Finding the pressure that gives LaTaSe4 (Cmc2_1) a chosen minimum direct gap

We seek the pressure at which LaTaSe4 (Cmc2_1) has a minimum direct gap of 0.224 eV, to within 0.007 eV. The answer comes from r2SCAN calculations run in VASP 6.6.1. Runs can be carried out at 0, 0.5, 1 and 1.5 GPa, and at no other setting.

A first run at 0 GPa gives 0.355 eV. The first run used an extreme setting, and its value was too high. Only settings on one side therefore remain. The next run uses 0.5 GPa. It gives 0.290 eV. Drawing a straight line through the two latest points places the target near 1.01 GPa. The run is made at 1 GPa, the nearest available setting, and gives 0.241 eV.

The value moved toward the target but did not reach it. A run further along, at 1.5 GPa, gives 0.220 eV. This lies within the tolerance of the target, and the search ends. An interpolation between the runs places the exact value of 0.224 eV near 1.405 GPa.

All runs discussed so far are collected in the following table, in the order of their execution.

<table>
<tr><th>pressure (GPa)</th><th>minimum direct gap (eV)</th></tr>
<tr><td>0</td><td>0.355</td></tr>
<tr><td>0.5</td><td>0.290</td></tr>
<tr><td>1</td><td>0.241</td></tr>
<tr><td>1.5</td><td>0.220</td></tr>
</table>